The task is to find, among 14 films with (11-20) faces that contain oxygen, one whose work function is 3.31 eV within 0.10 eV. Candidates are calculated one by one with PBEsol, using VASP. Values of the mean nearest-neighbour distance, known from earlier calculations, are available for all candidates and are gathered below.

| candidate | crystal structure | film | mean nearest-neighbour distance (Å) |
|---|---|---|---|
| V2CO(11-20) | R-3m | 7.3 Å | 1.965 |
| Ga2InCuO4(11-20) | P-6m2 | 7.5 Å | 1.923 |
| CoAgO2(11-20) | R-3m | 7.1 Å | 1.905 |
| ZnCuO2(11-20) | P3m1 | 4.8 Å | 1.863 |
| Ti7S5O2(11-20) | – | 11 Å, O at the surface | 2.284 |
| LiCdO2(11-20) | R-3m | 9.6 Å | 2.062 |
| Al2CO(11-20) | R3m | 4.8 Å | 1.853 |
| Ti2O(11-20) | CdI2 type | 7.4 Å | 2.006 |
| Ga2CO(11-20) | P3m1 | 6.6 Å | 1.914 |
| MgFeO2(11-20) | R-3m | 7.4 Å | 2.018 |
| MnAsO3(11-20) | R3m | 10.9 Å | 1.853 |
| NaMoSO(11-20) | R3m | 6.1 Å | 2.150 |
| CoPdO2(11-20) | R-3m | 7.0 Å | 1.877 |
| CoPtO2(11-20) | R-3m | 7.0 Å | 1.886 |

Previous results for films with (11-20) faces that contain oxygen indicate that a larger mean nearest-neighbour distance mostly comes with a smaller work function. Candidates are chosen with this in mind.

1. A first calculation, for Ga2CO(11-20), yields a work function of 5.19 eV.
2. Since the value exceeds the target, the search moves to NaMoSO(11-20), whose mean nearest-neighbour distance of 2.150 Å is larger. Its result is 3.09 eV.
3. The result lies below the target. The next candidate therefore has a smaller mean nearest-neighbour distance, namely MgFeO2(11-20) at 2.018 Å, and gives 3.35 eV.

Here the target of 3.31 eV is met, and the crystal in question has been found after three runs.